The aim is to find, among 11 crystals of space group P4/mmm, one with a volume per atom of 20.316 Å³, to within 0.700 Å³. The volume per atom is calculated with PBE in the unnamed plane-wave code, one candidate at a time. The mean atomic mass of each candidate is already known and is listed below.

| candidate | mean atomic mass (u) |
|---|---|
| Na3Te4 | 82.77 |
| Ga | 69.72 |
| Sc2GeSe | 60.38 |
| RuTe3 | 120.97 |
| Al2SiO | 24.51 |
| As2CO3 | 34.98 |
| AlH2 | 9.67 |
| MgSnO4 | 34.50 |
| YAuTe | 137.83 |
| La2AsN | 91.69 |
| AlN | 20.49 |

Earlier results suggest that, within crystals of space group P4/mmm, the volume per atom is mostly larger where the mean atomic mass is higher. This informs the next choice.

Candidate one is AlN: 18.134 Å³. Below target. Next is MgSnO4, whose mean atomic mass is higher, at 34.50 u. It returns 11.371 Å³. Contrary to the rule of thumb, the result for MgSnO4 moves away from the target, so the mean atomic mass is only a rough guide. The search continues. As the value is below the target, Na3Te4 is chosen next for its higher mean atomic mass of 82.77 u. It yields 30.006 Å³. By a linear estimate, the target corresponds to a mean atomic mass of about 57.67 u. Of the remaining candidates, Sc2GeSe is closest at 60.38 u. Its result is 19.744 Å³. The result is close enough to the target, and the search among crystals stops here.